The aim here is to find the pressure that gives BaTiO3 (Amm2) a minimum direct gap of 2.673 eV, within 0.020 eV. I ran the calculations with rSCAN in GPAW 26.7.0. The structures used here had already been relaxed with PBEsol. Runs can be done at 0, 2.5, 5 and 10 GPa and at no other setting.

At 0 GPa, the first run gave 2.819 eV. The first run, made at the limit of the available settings, produced a value that was too high. All remaining candidates therefore lay on one side of it, and of these I took 5 GPa, which gave 2.539 eV. Drawing a straight line through the last two results, I expected the target near 2.6 GPa. The closest setting I could use was 2.5 GPa, which gave 2.669 eV. Since this lies within the tolerance, no further runs were needed. The search took three runs in total.